We searched 12 crystals that contain magnesium for one with a density of 5.04 g/cm³, to within 0.09 g/cm³. Candidates were calculated one after the other with LDA in CP2K. Before the search, the mean atomic mass of each candidate was already available. It is listed below.

```
candidate    structure  mean atomic mass (u)
MgO           P4_2/mnm                    20
MgZnSiGeP4         I-4                    39
LaMg3            Fm-3m                    53
MgZnO2            C2/m                    30
Mg2CdSn5Se8         Pm                    87
Mg8Si3Pb         Pm-3m                    40
Mg4Pb4SeS7          Cm                    77
Mg2Cu3O5          Imm2                    32
Mg2Ge2AsP3          C2                    45
MgGeO3            P4mm                    29
Mg4Bi2Se        P4/mmm                    85
Mg5ZnCdSe7        Imm2                    61
```

Among crystals that contain magnesium, a higher mean atomic mass mostly goes with a higher density, according to earlier results. This guides which candidate to try next.

The search begins with MgZnSiGeP4. Its density is 3.29 g/cm³. This is below the target, so we turned to Mg4Pb4SeS7, whose mean atomic mass of 77 u is higher. Its result is 4.89 g/cm³. A straight line through the last two results puts the target at a mean atomic mass of about 81 u. Of the candidates left, Mg4Bi2Se comes nearest (85 u), and it gives 5.09 g/cm³. This crystal is the one we were looking for, and the search ends here.